The workflow calculates the mean nearest-neighbour distance of 11 crystals of space group R3m, one at a time. It stops when a result lies within 0.03 Å of 2.33 Å. The calculations use r2SCAN+rVV10 in VASP 6.6.1.

The mean atomic mass of every candidate is already known and is listed below.

| candidate | mean atomic mass (u) |
|---|---|
| InBAsP | 57.9 |
| HfPbO3 | 86.7 |
| Si2GeC2 | 30.6 |
| NbGaC2 | 46.7 |
| SbAs | 98.3 |
| Sn4TeS7 | 68.9 |
| Ge3Bi2Te4Se2 | 118.6 |
| GeSn2C2 | 66.8 |
| ZnSnN2 | 53.0 |
| WTeSe | 130.1 |
| Sc2GeTe4 | 96.1 |

In earlier results for crystals of space group R3m, the mean atomic mass and the mean nearest-neighbour distance mostly rise together. Candidates with a higher mean atomic mass are therefore expected to have a larger mean nearest-neighbour distance. This guides the choice.

The first calculation is for Si2GeC2. The mean nearest-neighbour distance is 1.95 Å. The value falls short of the target. A crystal with a higher mean atomic mass is chosen next: GeSn2C2, at 66.8 u. It gives 2.16 Å. Fitting a straight line to the last two results gives a mean atomic mass of about 96.1 u. Of the candidates left, Sc2GeTe4 is closest, with 96.1 u. It yields 2.85 Å. A linear estimate from the last two results points to a mean atomic mass of about 74.0 u. The closest remaining candidate is Sn4TeS7, with 68.9 u. Its result is 2.63 Å. The search is complete, and it did not find the wanted crystal. Its mean atomic mass should fall between 66.8 u and 68.9 u, given the results and the rule used to choose candidates. No remaining candidate falls there. The closest result, 2.16 Å, belongs to GeSn2C2. This took four runs in all.